Selecting a crystal from crystals of four elements by its formation energy

This section asks which of 13 crystals of four elements reaches a formation energy of −1.887 eV/atom, to within 0.100 eV/atom. Candidates are calculated one by one with MACE-MPA-0 in MACE 0.3.16.

The volume per atom of each candidate is known from earlier calculations. The following table lists these values.

```
candidate    structure  volume per atom (Å³)
LaLuSc2O6           R3                 14.62
SrAg4CS          P-6m2                 21.57
Ga3CuAs2Se2      P-4m2                 23.26
Pt3RuSi2Ge2         Pm                 15.59
La4AlGa3O12        R-3                 11.89
TaPb2BiO6          R-3                 15.62
TiSnAs2Se2        Imm2                 22.84
CeTi2Sn2Sb        P4mm                 25.52
Al5GaP3N3           Cm                 15.05
RbYMg4As4         P2/m                 24.95
KNa2LiO2          I4mm                 17.25
Sr2Ga2HgO6        R-3m                 17.16
ScTiAl2O6           R3                  9.78
```

Among crystals of four elements, a larger volume per atom mostly goes with a higher formation energy, as earlier results show. The search uses this to choose the next candidate.

The search starts with KNa2LiO2, which gives −1.338 eV/atom.

Since the result is too high, LaLuSc2O6 is chosen next for its smaller volume per atom of 14.62 Å³. It yields −3.575 eV/atom.

A straight line through the last two points indicates a volume per atom of about 16.60 Å³, and Sr2Ga2HgO6, whose volume per atom of 17.16 Å³ is the nearest among the rest, returns −1.822 eV/atom.

With this result, the target of −1.887 eV/atom is met within the tolerance. The crystal sought has thus been found.